The goal is an in-plane stress of 11.175 GPa for ZrHf2NbO8 (Pmm2), give or take 1.000 GPa. The question is what biaxial strain in the (001) plane gets there. We use PBEsol calculations in VASP to find out. Runs were possible at a fixed set of settings only. These were -2, -1, +1 and +2 %.

The first run is at +1 %. It gives 5.891 GPa. The current value is too low. Here the physics helps, since more stretching needs more tensile stress. The next setting is therefore +2 %. It gives 11.419 GPa.

This is close enough to the target of 11.175 GPa. The search stops after two runs. The runs suggest, by interpolation, that 11.175 GPa itself is reached at about +1.96 %.